To find the biaxial strain in the (0001) plane at which In2S3 (R-3c) has a volume per atom of 23.321 Å³ (within 0.030 Å³), I ran PBE calculations in VASP. Only 0, +0.8, +1.6 and +2.4 % are available as settings for the runs.

At 0 %, the first calculation gives 22.919 Å³. So far the value is too low. The next setting follows from the fact that stretching a crystal usually gives it more volume, which points to +0.8 %. Its result is 23.123 Å³. The straight line through the two most recent points crosses the target at about +1.58 %. Running at +1.6 %, the nearest option, gives 23.329 Å³. With this result inside the tolerance, the search is complete after three runs.